## Search over strain along [001] under uniaxial stress for the target minimum direct gap of Ge2Sn2Te3Se (Cm)

At which strain along [001] under uniaxial stress does the minimum direct gap of Ge2Sn2Te3Se (Cm) reach 0.398 eV, within 0.007 eV? We answer this with PBE calculations in Quantum ESPRESSO. We can run calculations only at -3, -2, -1 and 0 %.

Starting at 0 %, the calculation gives 0.453 eV. Because the first run already sits at an extreme setting and its value is too high, the search can only move in one direction. The next run takes −2 % and yields 0.403 eV. The result matches the target of 0.398 eV within the tolerance, and the search stops after two runs.